The question was at which biaxial strain in the (111) plane the density of Li2S (antifluorite) reaches 1.62 g/cm³, to within 0.01 g/cm³. I've tried to answer it with PBEsol calculations in Quantum ESPRESSO. Bear in mind that the only settings available for runs are -2.4, -1.2, 0, +1.2 and +2.4 %.

A first calculation at -1.2 % came out at 1.72 g/cm³. So far the value had come out too high. As stretching a crystal usually lowers its density, the sensible next step was 0 %, and that run gave 1.69 g/cm³. A straight line through the last two runs reaches the target at about +2.8 %. The nearest available setting is +2.4 %, which gave 1.63 g/cm³. That falls within the tolerance, so no further runs were needed.